The aim is to find the thickness of a film with (110) faces at which the minimum direct gap of InP (zinc blende) equals 1.64 eV to within 0.04 eV. Calculations were performed with HSE06@PBE in GPAW. Structural relaxation was carried out beforehand with PBEsol. Calculations are available only at 4.2, 8.4, 12.5 and 16.7 Å.

Starting at 4.2 Å, the calculation gives 2.53 eV. A value that is too high at the very end of the range leaves only the settings on one side to be tried, and the search accordingly moved to 8.4 Å, where the result was 1.94 eV. The previous change moved the value toward the target without reaching it. Continuing in the same direction, the run at 12.5 Å gives 1.75 eV. The target has not yet been reached in this direction. A run further on, at 16.7 Å, gives 1.65 eV. The result agrees with the target of 1.64 eV within the tolerance, so no further runs were made.

The following table lists all runs in chronological order.

```
thickness (Å)  minimum direct gap (eV)
4.2                               2.53
8.4                               1.94
12.5                              1.75
16.7                              1.65
```